Which of 11 films that contain antimony has a surface energy of 0.742 J/m², within 0.010 J/m²? The surface energy is calculated for one candidate at a time with PET-MAD-S 1.6+D3(BJ) in UPET 0.3.1. The table lists the mean nearest-neighbour distance of every candidate, taken from earlier calculations.

| candidate | crystal structure | film | mean nearest-neighbour distance (Å) |
|---|---|---|---|
| ZnCdSb3I(010) | Cc | 15.0 Å | 2.73 |
| AlBSbAs(11-20) | R3m | 3.9 Å | 2.15 |
| AlIn4Sb5(100) | Imm2 | 9.1 Å | 2.75 |
| Ga3In2SbAs4(100) | I-4m2 | 6.3 Å | 2.53 |
| AlIn2Sb2As(11-20) | P3m1 | 9.0 Å | 2.64 |
| Sb2Te2Se(010) | C2/m | 6.3 Å | 2.71 |
| Ga5SbAs2P2(11-20) | R3m | 6.1 Å | 2.40 |
| Al4SbAs3(11-20) | R3m | 4.1 Å | 2.42 |
| Al2SbP(11-20) | R3m | 10.3 Å | 2.42 |
| GaIn2SbAs2(11-20) | P3m1 | 8.8 Å | 2.56 |
| InAlSb2(11-20) | R3m | 9.1 Å | 2.69 |

Within films that contain antimony, earlier results link a larger mean nearest-neighbour distance to a lower surface energy in most cases. This points the search to the next candidate.

First comes GaIn2SbAs2(11-20), whose surface energy is 0.680 J/m². Too low. The next candidate should have a smaller mean nearest-neighbour distance, so we take Al2SbP(11-20) (2.42 Å). Its result is 0.771 J/m². Since the value exceeds the target, Ga3In2SbAs4(100) follows, with a larger mean nearest-neighbour distance of 2.53 Å. It yields 0.741 J/m². This crystal is therefore the one sought, and the search ends after three runs.